Using UPET 0.3.1 with PET-OMat-S, we search for the pressure at which the volume per atom of ZrNi (Cmcm) equals 16.153 Å³, allowing 0.070 Å³. Runs can be performed at 0, 5, 10 and 15 GPa, but not at any intermediate setting.

A first run at 10 GPa gives 15.667 Å³. So far the value is too low. We know that pressure lowers the volume per atom, so the search continues with 5 GPa and obtains 16.136 Å³. This matches the target of 16.153 Å³ within the tolerance, so the search ends.